Finding the biaxial strain in the (111) plane that sets the density of MgO (rock salt)

The target is a density of 3.516 g/cm³ for MgO (rock salt), with a tolerance of 0.010 g/cm³. The biaxial strain in the (111) plane is varied, and each setting is calculated with PBE in CP2K. Only the values -3.6, -2.4, -1.2 and 0 % can be sampled in the calculations.

A first run at 0 % yields 3.404 g/cm³. The value so far is too low. We know that stretching a crystal usually lowers its density. The next run therefore used -1.2 %. It gave 3.475 g/cm³.

A straight line through the last two runs reaches the target at about -1.9 %. The nearest available setting is -2.4 %, which gives 3.548 g/cm³. We found no setting that fits. -2.4 % and -1.2 % are neighbouring settings, and their results bracket the target of 3.516 g/cm³. Both fall outside the tolerance. -2.4 % gives the closest value, 3.548 g/cm³. A straight line between the two results meets the target at about -1.9 %.